**Finding the right biaxial strain in the (001) plane for a chosen volume per atom in Sr3Zr3In2N2 (P-4m2)**

Calculations with PET-OMat-S, run in UPET, are used here to find the biaxial strain in the (001) plane that brings the volume per atom of Sr3Zr3In2N2 (P-4m2) to 23.3 Å³ within 0.1 Å³. Runs are possible at -2.4, -1.2, 0, +1.2 and +2.4 %, and at no other settings.

Starting at 0 %, the calculation gives 23.0 Å³. It is well established that stretching a crystal usually gives it more volume. Given that the current value is too low, +1.2 % is the natural next choice, and it yields 23.3 Å³. That meets the target within the tolerance, so no further runs are needed.